The question is at which shear strain between [11-20] and [1-100] the band gap of Al3SbAs2 (P3m1) comes to 0.386 eV to within 0.010 eV. It is answered by calculations with PBE in CP2K. No setting other than 0, +1.5, +3 and +4.5 % can be used in the runs.

At +1.5 % the first result is 0.535 eV.

Above target, direction unknown. Second run at +4.5 %: 0.390 eV. That lies within the tolerance, and no further runs are needed.